# Finding a crystal with a chosen maximum zone-centre phonon frequency without LO shift among crystals that contain gallium

One at a time, candidates from 11 crystals that contain gallium are calculated with PET-OMAD-S in UPET, until one shows a maximum zone-centre phonon frequency without LO shift of 217 cm⁻¹ within 20 cm⁻¹.

For each candidate, the mean nearest-neighbour distance is already known from earlier calculations:

```json
[
  {"candidate": "GaIn2Sb2P (I-4m2)", "mean nearest-neighbour distance (Å)": 2.62},
  {"candidate": "Ga4Te3Se3 (C2)", "mean nearest-neighbour distance (Å)": 2.49},
  {"candidate": "NbGa2 (P6/mmm)", "mean nearest-neighbour distance (Å)": 2.63},
  {"candidate": "AlGaInSb3 (P3m1)", "mean nearest-neighbour distance (Å)": 2.69},
  {"candidate": "GaCuSeS (Cc)", "mean nearest-neighbour distance (Å)": 2.30},
  {"candidate": "AlGa3InSb5 (R3m)", "mean nearest-neighbour distance (Å)": 2.67},
  {"candidate": "YGaPb (half-Heusler)", "mean nearest-neighbour distance (Å)": 2.97},
  {"candidate": "Ga3InO6 (R3)", "mean nearest-neighbour distance (Å)": 1.96},
  {"candidate": "CaGa2As2 (R-3m)", "mean nearest-neighbour distance (Å)": 2.57},
  {"candidate": "Zr2GaBi (Amm2)", "mean nearest-neighbour distance (Å)": 2.76},
  {"candidate": "Ga3B2Sb2P3 (R3m)", "mean nearest-neighbour distance (Å)": 2.24}
]
```

Among crystals that contain gallium, a larger mean nearest-neighbour distance has mostly gone with a lower maximum zone-centre phonon frequency without LO shift in earlier results, and the search uses this as a guide.

The search starts with AlGa3InSb5, whose maximum zone-centre phonon frequency without LO shift comes out as 316 cm⁻¹. Too high, so Zr2GaBi is tried next, with a larger mean nearest-neighbour distance of 2.76 Å. Its result is 210 cm⁻¹. With this result the target is met, and the search among the crystals is complete.